A screen of point defects in crystals that contain tin by defect formation energy

The question is which of 9 point defects in crystals that contain tin has a defect formation energy of 6.70 eV, within 0.10 eV. The defect formation energy is calculated with PBE+D3(BJ) in the unnamed code, one candidate at a time.

For each candidate, the maximum shift of a host atom is known from earlier calculations and appears in the following table.

```
candidate,crystal structure,defect,max. shift of a host atom (Å)
NbSnS4,P2/m,"S interstitial, cell of 25 atoms",1.004
MgSnO2,Pm,"Sn interstitial, cell of 25 atoms",0.280
Pt2SnS6,P-3m1,"S vacancy (site 3 of 3), cell of 35 atoms",0.086
GeSn2Se5S,Cm,"Se-on-Ge antisite, cell of 36 atoms",0.100
HfNb2SnS8,P3m1,"S vacancy (site 8 of 8), cell of 47 atoms",0.713
Nb3SnS8,Imm2,"Nb vacancy (site 2 of 2), cell of 23 atoms",1.208
ZnSn3O4,P-1,"Sn vacancy (site 2 of 3), cell of 31 atoms",0.509
Zr2Sn2Se5S3,Cm,"Zr vacancy (next to 2 S and 4 Se), cell of 23 atoms",1.263
TaSnSe4,P2/m,"Ta vacancy, cell of 23 atoms",0.709
```

Earlier results for point defects in crystals that contain tin show that those with a larger maximum shift of a host atom mostly have a higher defect formation energy, and this guides the choice of candidates. First, the Nb vacancy in Nb3SnS8 is calculated, giving a defect formation energy of 3.45 eV. This is too low, so a crystal with a larger maximum shift of a host atom is next: the Zr vacancy in Zr2Sn2Se5S3, with 1.263 Å. It gives 6.68 eV. The search therefore ends here, with this crystal as the one sought.